The aim was to find the pressure at which the minimum direct gap of BiFeO3 (R3c) reached 0.76 eV, within 0.03 eV. This was determined by calculations with PBE in VASP. Runs were possible only at the following settings: 0, 5, 10, 15 and 20 GPa.

The first run, at 0 GPa, gave 1.04 eV. Because the opening run sat at an extreme of the range and its result exceeded the target, the search continued from the one side left open. Setting 10 GPa was tried next and yielded 0.77 eV. The value was within the tolerance, so the search concluded after two runs.